The aim is to find the strain along [001] under uniaxial stress that brings the volume per atom of MgAu (CsCl type) to 17.952 Å³ with a tolerance of 0.005 Å³. Calculations are carried out at the PET-OMat-S level in UPET 0.3.1. Runs are available exclusively at -2.4, -1.6, -0.8 and 0 %, and no intermediate settings were examined.

The search begins at 0 %, where the value is 18.043 Å³. The result to date is too high. It is established that stretching a crystal usually gives it more volume, so the search continues with −0.8 %, for which a value of 18.013 Å³ is obtained. The last two runs, joined by a straight line, indicate a setting of about −2.43 %. The nearest available choice is −2.4 %, returning 17.949 Å³. Agreement with 17.952 Å³ is thus achieved within the tolerance, concluding the search after three runs.

The runs are tabulated below in the order in which they were made.

| strain (%) | volume per atom (Å³) |
|---|---|
| 0 | 18.043 |
| −0.8 | 18.013 |
| −2.4 | 17.949 |